The aim is to find which of 15 crystals of space group P31m has an electronic permittivity of 3.241, to within 0.200. The electronic permittivity is calculated with PBE in VASP 6.6.1, one candidate at a time.

Earlier calculations provide the band gap of every candidate, as listed in the following table.

| candidate | band gap (eV) |
|---|---|
| Al5InP6 | 1.868 |
| Al5GaP6 | 1.703 |
| Al3Ga2InN6 | 2.019 |
| Si5GeC6 | 2.380 |
| Li3Al2GaO6 | 1.367 |
| AlB5N6 | 5.155 |
| ZnBe5O6 | 4.905 |
| AlGa5N6 | 2.090 |
| Al5GaN6 | 3.622 |
| Al3Ga2InP6 | 1.554 |
| Al5InN6 | 2.929 |
| ScAl5N6 | 3.883 |
| Al6As5P | 1.767 |
| Si5PbC6 | 2.014 |
| Al6AsP5 | 1.901 |

In earlier results for crystals of space group P31m, a lower electronic permittivity was mostly found where the band gap was larger. This relation, limited to crystals of space group P31m, is used to select candidates. For Al3Ga2InP6, the first candidate, the electronic permittivity comes out at 9.301. Since the result exceeds the target, ZnBe5O6 is chosen next for its larger band gap of 4.905 eV. Its value is 3.332. The crystal sought has therefore been found, after two runs.